Among 8 crystals that contain aluminium, we searched for one with a band gap of 2.9 eV to within 0.1 eV. Each candidate was calculated in turn with revPBE as implemented in Quantum ESPRESSO. The geometries come from an earlier relaxation with PBEsol. The mean atomic mass of each candidate is already known and is listed below.

```
candidate	structure	mean atomic mass (u)
YAl2GaN4	Pmm2	33.6
Al2B2SbN3	P3m1	29.9
Y2Al3N5	R-3m	32.9
AlW	Imma	105.4
AlGaB2N4	P3m1	21.8
NaLiAl2Si4O12	C2	19.4
Al4NiCu2Pt	P4/mmm	61.1
BaAl2SnO6	R32	40.6
```

For crystals that contain aluminium, earlier results indicate that the band gap is mostly smaller where the mean atomic mass is higher. The choice of candidates follows this trend. The first calculation, for Al2B2SbN3, gave 0.0 eV. The last result fell short of the target. We therefore moved to a lower mean atomic mass and calculated NaLiAl2Si4O12 (19.4 u), obtaining 5.7 eV. A straight line through the last two results puts the target at a mean atomic mass of about 24.6 u. Of the remaining candidates, AlGaB2N4 comes nearest, at 21.8 u, and it gave 3.0 eV. It is therefore the crystal that was looked for. The search required three runs.